# Finding the strain along [1-100] under uniaxial stress that gives ZnS (R3m) a chosen minimum direct gap

Our question is at what strain along [1-100] under uniaxial stress the minimum direct gap of ZnS (R3m) reaches 2.679 eV, allowing a tolerance of 0.007 eV. To answer it, we run calculations with r2SCAN in the unnamed plane-wave code. Only -4.5, -3, -1.5 and 0 % are available as settings for the runs, and any answer must be chosen from among them.

To get started, we calculate at 0 % and obtain 2.762 eV.

Since the first run sat at the edge of the available settings and its value was too high, all remaining candidates lie on one side. Of these, -3 % comes next, and it gives 2.675 eV. This is close enough to 2.679 eV to count as a match, so no further runs are needed. In total we made two runs.